We searched 13 crystals that contain antimony for one with a minimum direct gap of 0.87 eV, within 0.06 eV. Each candidate was calculated in turn with rSCAN in VASP. The structures used here had been relaxed with PBEsol. The mean atomic mass of each candidate is known and given in the table.

```
candidate          mean atomic mass (u)
GaAlSb2 (P-4m2)                   85.06
AlIn2SbAs2 (Imm2)                 88.04
Al4GaSbAs4 (R3m)                  59.91
Ba2ZnSb2 (Ibam)                  116.71
AlGa2SbP2 (Cm)                    58.36
Sb3N5 (Cmcm)                      54.41
GaAlSb2 (Cm)                      85.06
GaSb (wurtzite)                   95.74
Al2Ga3Sb5 (Imm2)                  87.19
SbO2 (C2/c)                       51.25
AlSb (Pa-3)                       74.37
In3SbO6 (R3)                      56.22
Al2SbP (P3m1)                     51.67
```

We guided the choice by a trend seen in earlier results for crystals that contain antimony. Those with a higher mean atomic mass mostly show a smaller minimum direct gap.

1. We began with Ba2ZnSb2, which gives 0.67 eV.
2. The value is too low. The next candidate, GaSb, has a lower mean atomic mass of 95.74 u and gives 0.42 eV.
3. With GaSb, the value moved away from the target. The mean atomic mass is therefore not all that matters, and we continued the search. To raise the result, we chose GaAlSb2 (P-4m2), whose mean atomic mass is lower (85.06 u). This gives 0.89 eV.

The result lies within the tolerance. This crystal is the one sought for a target of 0.87 eV, found after three runs.